Memo: density requirement and candidate selection among crystals that contain oxygen

To find which of 15 crystals that contain oxygen reaches a density of 9.3 g/cm³ (within 0.3 g/cm³), candidates were run one by one with WC in SIESTA. Known values of mean atomic mass for all candidates are given in the following table.

| candidate | structure | mean atomic mass (u) |
|---|---|---|
| SiPb2O4 | I4/mmm | 72 |
| NaLiTa2O6 | R3 | 49 |
| MgHgSi2O6 | R3 | 38 |
| RbO | zinc blende | 51 |
| ScAlO3 | R-3 | 24 |
| TaNbO5 | I4mm | 51 |
| NaLaHf2O6 | I-42m | 61 |
| HfTiO4 | Cmmm | 48 |
| YAgO2 | P-6m2 | 57 |
| SrZrO3 | R-3c | 45 |
| V2O5 | I4/mmm | 26 |
| AlGaO3 | C2/m | 29 |
| LaAl2BiO6 | R32 | 50 |
| Hf3NbO8 | Cmmm | 63 |
| NbO2 | C2/m | 42 |

Guided by earlier results for crystals that contain oxygen, where a higher mean atomic mass mostly came with a higher density, the search picks candidates accordingly.

NbO2 was calculated first and gives 5.2 g/cm³. Next, SiPb2O4, picked for its higher mean atomic mass of 72 u because the last value was too low. It returns 9.4 g/cm³. This is the crystal the search was looking for, so it ends here.